**Tuning the band gap of Ba2ZrTiO6 (Pmm2) through the biaxial strain in the (001) plane**

This search looks for the biaxial strain in the (001) plane at which the band gap of Ba2ZrTiO6 (Pmm2) equals 2.348 eV, with a tolerance of 0.006 eV. The calculations are done with PBE in GPAW 26.7.0. Results can be obtained at -2.25, -1.5, -0.75 and 0 %, but not at intermediate settings.

The search begins at 0 %, which gives 2.336 eV. A value too low at the extreme setting leaves settings on one side only. Of these, -1.5 % comes next. Its result is 2.402 eV. The results at -1.5 % and 0 % bracket the target, so the next run is at -0.75 %, between them. It yields 2.368 eV. No setting meets the tolerance. The target of 2.348 eV lies between the results for -0.75 % and 0 %, which are neighbouring settings, but neither result is close enough. The closer is 0 %, with 2.336 eV. A straight line between the two results reaches the target at about -0.28 %.